The task is to find the strain along [010] under uniaxial stress at which the transverse strain of Ba2I2O (Cmmm) reaches 0.245 %, within 0.050 %. This is determined by calculations with PET-MAD-S 1.6 in UPET. Runs are limited to -2, -1, +1 and +2 %.

A first calculation at +1 % yields −0.293 %. A crystal that is stretched in one direction usually shrinks across it, and the value so far is too low. The next run accordingly uses −1 % and yields 0.219 %. The deviation from the target is within the tolerance, which ends the search.